Here 12 crystals that contain silicon are searched for a maximum atomic spin moment of 3.05 μB, within 0.20 μB, with one candidate at a time calculated by PBE+U in VASP.

The volume per atom of each candidate is known from earlier calculations and is listed below.

| candidate | structure | volume per atom (Å³) |
|---|---|---|
| Mn2Si4Pb3O14 | P321 | 13.14 |
| CrCuSiO4 | Pnma | 10.80 |
| Mg3CoSi2O8 | Imma | 9.95 |
| EuNi4Si2 | Pnma | 14.17 |
| Mg3NiSi2O8 | Pmc2_1 | 10.58 |
| Gd2AuSi3 | Fmmm | 20.44 |
| Na2MnSi2O6 | Fdd2 | 13.85 |
| Eu2Cd2SiP | Pmmn | 25.22 |
| EuGd4Si2Ge | I4/mcm | 26.06 |
| MnCdSiO5 | C2/c | 11.39 |
| Li2Gd2SiGe | Pmmn | 20.52 |
| Gd2MgSi2 | P4/mbm | 22.39 |

Since earlier results for crystals that contain silicon show a larger volume per atom mostly going with a larger maximum atomic spin moment, the candidates are chosen accordingly. Calculated first, Mg3NiSi2O8 gives 1.81 μB. Since the result is too low, the next candidate has a larger volume per atom. This is EuNi4Si2, at 14.17 Å³, and it gives 6.66 μB. A straight line through the last two results puts the target at a volume per atom of about 11.50 Å³. Of those left, MnCdSiO5 comes nearest (11.39 Å³), and it gives 3.13 μB. Since this is within the tolerance of the target value, this crystal is the one that was looked for, found after three runs.